For 10 crystals of space group I-4, an elastic constant C13 of 58.40 GPa is sought, within 5.00 GPa. One candidate at a time is calculated, using PET-MAD-S 1.6 in UPET.

Values of volume per atom from earlier calculations are available for all candidates. They are shown here.

```
candidate    volume per atom (Å³)
Si4GeC5                     10.66
HfSi4C5                     11.28
Ge5SnN8                     11.88
ZnCdSnPbAs4                 27.48
BaCaW2O8                    14.90
AlGaAg2Se4                  24.73
K2ZnSiSe4                   27.93
Si5CN8                       8.87
LiAl2AgTe4                  30.24
YAl2InN4                    13.26
```

Among crystals of space group I-4, a larger volume per atom has mostly been found together with a lower elastic constant C13. The choice of candidates is guided by this.

1. For YAl2InN4, taken first, an elastic constant C13 of 138.54 GPa is found.
2. The value is too high. The next candidate, AlGaAg2Se4, has a larger volume per atom (24.73 Å³). For it, 45.89 GPa is obtained.
3. This is too low. So a crystal with a smaller volume per atom is taken next: BaCaW2O8, with 14.90 Å³. It gives 51.02 GPa.

The search ends without a match. From the results so far and the search rule, the wanted crystal should have a volume per atom between 13.26 Å³ and 14.90 Å³. No untried candidate falls in this range. The closest result was obtained for BaCaW2O8, at 51.02 GPa.